For LuYNi4Si4 (C2/m), we searched for the biaxial strain in the (001) plane at which the strain normal to the plane equals -0.82 % to within 0.10 %, using PBE as implemented in CP2K 2026.2. Runs could be performed only at -1.5, -0.75, +0.75 and +1.5 %.

Starting at -0.75 %, we obtain 0.52 %. Our value is too high. We know that a crystal that is stretched in a plane usually gets thinner across it, so the next setting to try is +1.5 %, and it yields -1.02 %. Now the target is enclosed by the runs at -0.75 % and +1.5 %, and the next run is placed between them, at +0.75 %. It gives -0.50 %. No available setting meets the tolerance. The results for +0.75 % and +1.5 %, which are neighbours, bracket the target of -0.82 %, and of the two, +1.5 % comes closest with -1.02 %. Linear interpolation puts the target at about +1.21 %.